**Finding the thickness of a film with (001) faces at which BaBr2 (Pnma) reaches a target ionisation energy**

Sought: the thickness of a film with (001) faces that brings the ionisation energy of BaBr2 (Pnma) to 6.121 eV, within 0.030 eV. Each run uses PBEsol+D3(BJ) in SIESTA. Before these calculations, all structures had been relaxed with r2SCAN. The available settings are 4.9, 9.9, 14.8 and 19.7 Å. No other setting can be run.

The first run, at 14.8 Å, gives 6.201 eV. Since the result is too high and a single run says nothing about direction, 9.9 Å is tried next. The result is 6.475 eV. Since the last step went the wrong way, the next run is at 19.7 Å, on the opposite side. It gives 6.121 eV. Since the result is within the tolerance, the search ends.